Which biaxial strain in the (010) plane gives LaAuO2 (Pnnm) a density of 8.843 g/cm³, to within 0.010 g/cm³? We find out by calculating with optB88-vdW in SIESTA. We can only run calculations at 0, +0.5, +1 and +1.5 %, so those are the settings we have to work with.

At +1 %, our first calculation gives 8.768 g/cm³. Right now we are too low. Here the physics helps: stretching a crystal usually lowers its density. That points us to +0.5 %, which gives 8.821 g/cm³. The value moves toward the target without reaching it. We step further to 0 % and get 8.878 g/cm³. No setting does the job. The neighbours 0 % and +0.5 % bracket 8.843 g/cm³, but both miss the tolerance. Of the two, +0.5 % gets nearest, with 8.821 g/cm³. Interpolating linearly between them, we would hit 8.843 g/cm³ at about +0.31 %.

Below, the runs appear in the order we made them, each one as described above.

```
strain (%),density (g/cm³)
1,8.768
0.5,8.821
0,8.878
```